This section determines the strain along [001] under uniaxial stress at which FeSn2 (I4/mcm) attains a mean nearest-neighbour distance of 2.7327 Å, within 0.0020 Å, using PBE calculations carried out in VASP. Calculations are available at -2, -1, 0, +1 and +2 % and at no other settings.

At +1 %, the starting point, the result is 2.7629 Å. It is known that stretching a crystal usually moves its atoms apart. Given a value that is too high, the search turns to 0 %, where the result is 2.7530 Å.

A straight line through the last two runs reaches the target at about −2.1 %. The nearest available setting is −2 %, which gives 2.7337 Å. That is close enough to the target of 2.7327 Å, so no further run is needed.